Finding the biaxial strain in the (010) plane that gives AlAuS2 (P4/mmm) a target in-plane stress

At which biaxial strain in the (010) plane does the in-plane stress of AlAuS2 (P4/mmm) reach -1.50 GPa, within 0.20 GPa? We answer this with rev-vdW-DF2 calculations in VASP 6.6.1. The available settings are -1, -0.5, +0.5 and +1 %, and no others can be used for a run.

The starting run at -0.5 % comes out at -0.77 GPa. The value so far is too high. Since more stretching needs more tensile stress, the next run uses -1 %, which gives -1.57 GPa. Since this lies within the tolerance, we stop here. Interpolated between the runs, exactly -1.50 GPa corresponds to about -0.956 %.